For CaCu5 (P6/mmm), the share of Cu replaced by Pt is sought at which the formation energy equals -0.27 eV/atom within 0.02 eV/atom. The search uses PBEsol as implemented in VASP 6.6.1. It should be borne in mind that the workflow permits runs at 0, 20, 60, 80 and 100 % alone.

The search begins at 80 %, where the value is -0.45 eV/atom. Since the result falls short of the target and one run alone cannot indicate the direction, a second run at 100 % is made. This gives -0.50 eV/atom. The last two points, joined by a straight line, meet the target at around 8 %. Taking the nearest available setting, 0 %, the result is -0.10 eV/atom. On a linear estimate from the two most recent runs, the target lies near 42 %. A run at 60 %, the nearest available setting, gives -0.42 eV/atom. A straight line through the last two runs reaches the target at about 32 %. The nearest available setting is 20 %, which gives -0.28 eV/atom. This is within tolerance of the target, so the search ends here.